**Matching a prescribed formation energy within a set of crystals of space group P4/mmm**

Which of 14 crystals of space group P4/mmm has a formation energy of -2.3002 eV/atom, within 0.1000 eV/atom? We calculate formation energy for one candidate at a time, at the PBE level with Quantum ESPRESSO.

Below, the candidates are listed with their known mean atomic mass.

```
candidate	mean atomic mass (u)
SrRuSO2	50.55
Sr2NbSnO6	48.29
TiNbCo6	61.80
LiScNb2O6	33.37
LuYAl2O6	41.38
TiNiSi2	40.68
In3Ni9C	68.05
LiAgO	43.60
HfGe2SnO6	53.85
Sr2TiNbSe6	78.98
Ni2PdRuSi8	45.80
LaAl2BiO6	49.78
Nb6PdPt	107.37
La2CuSi	92.36
```

Among crystals of space group P4/mmm, a higher mean atomic mass has mostly gone with a higher formation energy in earlier results. The choice of candidates follows this trend.

We begin with Sr2TiNbSe6, obtaining -1.1755 eV/atom. Since the value is too high, HfGe2SnO6 is tried next, having a lower mean atomic mass of 53.85 u. It yields -1.5617 eV/atom. Next is TiNiSi2, whose mean atomic mass of 40.68 u is lower. Its result is -0.4979 eV/atom. Against expectation, TiNiSi2 moves the result away from the target, so more than mean atomic mass is at work. The search proceeds. A lower mean atomic mass is needed, and LiScNb2O6 (33.37 u) is calculated next, returning -2.3617 eV/atom. Matching the target of -2.3002 eV/atom, this crystal is the one sought, found after four runs.